Sought here is the pressure that gives BaLiLaTeO6 (F-43m) a volume per atom of 11.535 Å³ within 0.060 Å³. The values come from r2SCAN in the unnamed code. Runs are possible only at 0, 4, 8 and 16 GPa.

With 0 GPa as the starting point, the value is 12.800 Å³. It is known that pressure lowers the volume per atom. With the current value too high, that points to 4 GPa, and the run there gives 12.402 Å³. Following a straight line through the last two runs leads to about 12.7 GPa. At 16 GPa, nearest to that, the result is 11.509 Å³. This falls within the tolerance, so the search for 11.535 Å³ ends with three runs.